The task: find the pressure that gives ZnCdSe2 (P3m1) a mean nearest-neighbour distance of 2.44 Å, within 0.01 Å. We calculate with PBEsol in the unnamed plane-wave code. The runs exist for 0, 2, 4 and 6 GPa, and for no other settings.

We start at 0 GPa. The result is 2.49 Å.

Here pressure usually brings the atoms closer together. Our result is too high, so 4 GPa is the sensible next step. It yields 2.44 Å. This lies within the tolerance of the target, so the search ends.